## The minimum direct gap of LaCl3 (P6_3/m) as a function of biaxial strain in the (0001) plane, and where it hits the target

This search concerns LaCl3 (P6_3/m): which biaxial strain in the (0001) plane gives a minimum direct gap of 4.139 eV, within 0.004 eV? Each run is a PBEsol calculation in VASP. Only the settings -4.5, -3, -1.5 and 0 % are available, so the search is limited to these values.

Run one is at -1.5 %. It gives 4.092 eV. Too low so far. To learn which way to move, we add a run at -4.5 %, which gives 4.137 eV. The result matches the target within the tolerance, so we stop here.